To identify which of 10 crystals that contain bismuth has a formation energy of -2.2471 eV/atom within 0.0900 eV/atom, we calculate the candidates one at a time with MACE-MPA-0 in MACE. The table below lists the volume per atom of each candidate from earlier calculations.

```
candidate    structure  volume per atom (Å³)
Bi2Sb2Te5Se         Cm                  34.5
ScAlBi2O6         Imm2                  13.2
In2BiP            P3m1                  32.6
TlBiSeS           C2/m                  29.5
AlGaBi2         Pmc2_1                  33.0
Zr5Bi3P       P6_3/mcm                  22.1
Sc2TiBiO6           R3                  12.7
LaPdBiSb        P4/nmm                  27.0
Na6BiAs         P4/mmm                  25.6
AlBiO3            P4mm                  12.4
```

In earlier results for crystals that contain bismuth, the formation energy is mostly higher where the volume per atom is larger. This guides which candidate we examine next.

Starting with Sc2TiBiO6, we find a formation energy of -2.9057 eV/atom. To bring the value up, we select ScAlBi2O6, whose volume per atom of 13.2 Å³ is larger, and obtain -2.2625 eV/atom. This crystal is the one sought, and the search ends.